Among 12 films that contain indium, one with an ionisation energy of 5.5 eV within 0.1 eV is sought. The calculations use HSE06@PBE in GPAW, one candidate at a time. As input, the calculations used structures previously relaxed with PBE. Listed here is band gap for the candidates, as found in earlier calculations.

| candidate | crystal structure | film | band gap (eV) |
|---|---|---|---|
| AlGaInAs3(11-20) | P3m1 | 4.2 Å | 2.351 |
| GaIn2P3(100) | I-4m2 | 4.1 Å | 2.240 |
| LiInO2(001) | I4_1/amd | 4.8 Å | 2.064 |
| AlInS3(10-10) | R-3 | 5.5 Å | 2.769 |
| In2AsN(10-10) | – | 8 Å, N at the surface | 0.578 |
| AlGa3InAs5(010) | Cm | 4.1 Å | 2.283 |
| In2AsP(110) | – | 8 Å, As at the surface | 1.644 |
| Ga3InN4(010) | Cm | 8.3 Å | 2.102 |
| In2SbAs(110) | – | 9 Å, As at the surface | 0.948 |
| GaInTeSe(100) | C2 | 8.4 Å | 1.342 |
| Ga2InAsP2(100) | Imm2 | 8.1 Å | 1.932 |
| AlInP2(11-20) | R3m | 4.1 Å | 2.805 |

Among films that contain indium, a larger band gap has mostly gone with a higher ionisation energy in earlier results, and the choice here follows this. The first candidate is LiInO2(001), with an ionisation energy of 6.5 eV. Since the result is above the target, In2SbAs(110) is chosen next for its smaller band gap of 0.948 eV. Its result is 5.0 eV. From the last two results, a straight line points to a band gap of about 1.320 eV. Closest to that is GaInTeSe(100), with 1.342 eV, which gives 5.2 eV. Next, Ga2InAsP2(100) is chosen, since its band gap of 1.932 eV lies nearest to the 1.933 eV given by a straight line through the last two results. It gives 5.5 eV. Being within the tolerance, this crystal concludes the search.